We searched for the biaxial strain in the (0001) plane that brings the Fermi velocity of NiPtTe2 (R3m) to 7.104 ×10⁵ m/s within 0.010 ×10⁵ m/s, using PBE+D3(BJ) in GPAW. No setting other than -0.5, 0, +0.5 and +1 % can be run.

The first run, at +0.5 %, gives 6.977 ×10⁵ m/s. That is too low, and one run does not show which way to go, so a second run follows at +1 %. It gives 6.898 ×10⁵ m/s. A straight line through the last two runs reaches the target near -0.30 %. The nearest available setting, -0.5 %, gives 7.110 ×10⁵ m/s. That is within tolerance, so no further run is needed. The search took three runs.